# Choosing the biaxial strain in the (0001) plane that gives B2SbAs (P3m1) a wanted minimum direct gap

We want the biaxial strain in the (0001) plane at which B2SbAs (P3m1) has a minimum direct gap of 1.350 eV, give or take 0.030 eV. To find it we run PW91 calculations with SIESTA. Keep in mind, though, that runs are possible at -2.4, -1.6, -0.8 and 0 % and nowhere in between.

Beginning at 0 %, the result is 0.992 eV. An extreme setting was tried first, and its value is too low. The search therefore moves to the remaining side, starting with −0.8 %, which yields 1.159 eV.

A straight line through the last two runs reaches the target at about −1.71 %. The nearest setting we can use is −1.6 %, and it gives 1.329 eV. That result is within the tolerance, and the search ends.